I have 14 point defects in crystals that contain titanium to choose from, and I want one with a defect formation energy of 15.97 eV within 0.60 eV. I compute the defect formation energy for one candidate at a time, with PBEsol in VASP. Here are the known values of the maximum shift of a host atom for the candidates, taken from earlier calculations.

| candidate | crystal structure | defect | max. shift of a host atom (Å) |
|---|---|---|---|
| TiCoSb | R3m | Co-on-Sb antisite, −2% biaxial strain in the (111) plane, cell of 24 atoms | 0.134 |
| TiSiC2 | R3m | C interstitial, cell of 29 atoms | 0.374 |
| TiWN2 | P3m1 | N vacancy (next to 3 Ti and 1 W), cell of 31 atoms | 0.236 |
| La2Ti2SiO9 | C2/m | Ti vacancy (site 1 of 2), cell of 27 atoms | 0.318 |
| TiMoN2 | Pmm2 | Ti vacancy, cell of 31 atoms | 0.149 |
| Ti2SiGe | P-6m2 | Si vacancy, cell of 35 atoms | 0.207 |
| Zr2Ti3N5 | C2/m | Ti-on-Zr antisite, cell of 30 atoms | 0.061 |
| TiN | I4/mmm | Ti vacancy, −1% biaxial strain in the (001) plane, cell of 31 atoms | 0.059 |
| Ti3Co3SiGe2 | P-6 | Si-on-Ge antisite (next to 6 Co and 3 Ti), cell of 27 atoms | 0.051 |
| HfTi2GeO8 | Cmm2 | O vacancy (site 2 of 4), cell of 23 atoms | 0.237 |
| TiTaAl4 | Amm2 | Ti vacancy, cell of 35 atoms | 0.057 |
| Ti2Si3C5 | R3m | C vacancy (site 4 of 5), cell of 39 atoms | 0.076 |
| TiS2 | Fd-3m | S vacancy, cell of 23 atoms | 0.345 |
| ZrTi3O8 | Cm | Ti vacancy (site 3 of 3), cell of 35 atoms | 0.587 |

I used a trend from earlier results for point defects in crystals that contain titanium. Those with a larger maximum shift of a host atom mostly also have a higher defect formation energy. First I calculated the Si-on-Ge antisite in Ti3Co3SiGe2, and the defect formation energy is -0.68 eV. Since the result is too low, I moved to the C interstitial in TiSiC2, whose maximum shift of a host atom is larger at 0.374 Å. The result is 1.51 eV. The value is below the target. I therefore chose the Ti vacancy in ZrTi3O8, with its larger maximum shift of a host atom of 0.587 Å, and got 15.73 eV. With this result, I have found the crystal I was looking for, after three runs.